Matching a wanted band gap within a set of crystals that contain germanium

Using mBJ in VASP, we calculate the band gap of 8 crystals that contain germanium one by one until a value of 2.84 eV, within 0.20 eV, turns up. Structural relaxation was done beforehand, with PBEsol.

The table below gives the known mean atomic mass of every candidate.

```
candidate  structure  mean atomic mass (u)
Ge5Sn2Te7       C2/m                 106.7
LiGeBO4          I-4                  22.1
TiSiGeN4          Cm                  29.2
HfGe5N8           Pm                  46.7
ZrGeO4        Pmn2_1                  38.0
HfGe5N8         R-3m                  46.7
ScTaGe2O6     P4/mmm                  46.7
GeSnC2         P-4m2                  53.8
```

The choice is guided by earlier results for crystals that contain germanium, where a higher mean atomic mass mostly went along with a smaller band gap. For GeSnC2, the first crystal calculated, the band gap is 2.05 eV. The result is below the target, which points to a crystal with a lower mean atomic mass. For HfGe5N8 (Pm), with a mean atomic mass of 46.7 u, the value obtained is 2.88 eV. With 2.88 eV, HfGe5N8 (Pm) is close enough to 2.84 eV, and the search ends after two runs.